For LiF (wurtzite), which biaxial strain in the (0001) plane gives a mean nearest-neighbour distance of 1.8488 Å, within 0.0010 Å? We answer this with calculations in Quantum ESPRESSO, using PBEsol. Only the settings -2, -1, 0, +1 and +2 % are available for calculation.

The first run, at 0 %, gives 1.8641 Å. The value so far is too high. Since stretching a crystal usually moves its atoms apart, the next setting to try is -1 %, which gives 1.8567 Å. Drawing a straight line through the last two results, we expect the target at about -2.1 %. The nearest setting we can use is -2 %. It gives 1.8491 Å. Since this is close enough to 1.8488 Å, the search ends at this point.